Which of 14 crystals of three elements has an elastic constant C13 of 148 GPa, within 4 GPa? I calculated the elastic constant C13 with PET-OMAD-S in UPET, one candidate at a time.

Here is the mean nearest-neighbour distance of each candidate, as found in earlier calculations.

```
candidate         mean nearest-neighbour distance (Å)
KLiSe (P4/nmm)                                 2.8493
MgHgS2 (R3m)                                   2.4709
YInN2 (R-3m)                                   2.3727
HfTaC2 (R3m)                                   2.0747
CaTa2O6 (P-31m)                                2.0317
TaVN2 (P321)                                   2.0031
HgZnTe2 (P-4m2)                                2.6885
ZnCd2S3 (P3m1)                                 2.4197
PdPtTe2 (P-3m1)                                2.7885
GaIn2Te3 (P-3m1)                               3.0019
Si6SnPb (R3m)                                  2.4423
MgAlSi (P4/nmm)                                2.6420
GaSbP6 (R3m)                                   2.3135
Cd2SeS (P4/mmm)                                2.7594
```

Earlier results offer a useful hint for crystals of three elements. Those with a larger mean nearest-neighbour distance mostly have a lower elastic constant C13, so I chose with that in mind. First up is CaTa2O6, with an elastic constant C13 of 58 GPa. The value is too low, so the next candidate has a smaller mean nearest-neighbour distance: TaVN2, at 2.0031 Å, giving 151 GPa. This is the crystal I was looking for, and the search ends after two runs.